The task is to find which of 10 crystals of four elements has a band gap of 2.651 eV, within 0.200 eV. We calculate the band gap one candidate at a time with rSCAN in VASP. These calculations use structures previously relaxed with PBE. We have the mean atomic mass for all candidates in advance, as listed here.

| candidate | mean atomic mass (u) |
|---|---|
| Sr2ZrTiO6 (P4/mmm) | 41.03 |
| Cs2AgSbI6 (P4/mmm) | 125.69 |
| TiNi3Ru3W (Pmm2) | 88.87 |
| BaTi2PbO6 (Amm2) | 53.63 |
| BaHfAu8Sb4 (C2/m) | 169.90 |
| Sr2TiNbO6 (P4/mmm) | 41.20 |
| Ga2In3As2P3 (Cm) | 72.67 |
| Cs2LiLaCl6 (Fm-3m) | 62.44 |
| LuFeBi2O6 (R3) | 74.48 |
| Al3GaB2N6 (P3m1) | 21.36 |

The choice draws on earlier results for crystals of four elements: where the mean atomic mass is higher, the band gap is mostly smaller.

1. First, Al3GaB2N6 yields 4.043 eV.
2. Too high. The next choice is BaTi2PbO6, with a higher mean atomic mass of 53.63 u, and it returns 2.808 eV.

That value meets the target, which identifies this crystal and ends the search.